## Determination of the pressure at which Cs2Ni3P2I2 (Fmm2) attains a specified volume per atom

Which pressure gives Cs2Ni3P2I2 (Fmm2) a volume per atom of 27.43 Å³, to a tolerance of 0.10 Å³? Runs with PBEsol in VASP settle the question. Runs can be performed only at 0, 0.5, 1 and 2 GPa.

Starting at 0 GPa, one obtains 28.43 Å³. The search has so far produced a value that is too high. Because pressure lowers the volume per atom, it proceeds to 0.5 GPa, where the result is 27.44 Å³. That result lies within the tolerance, and the search is complete.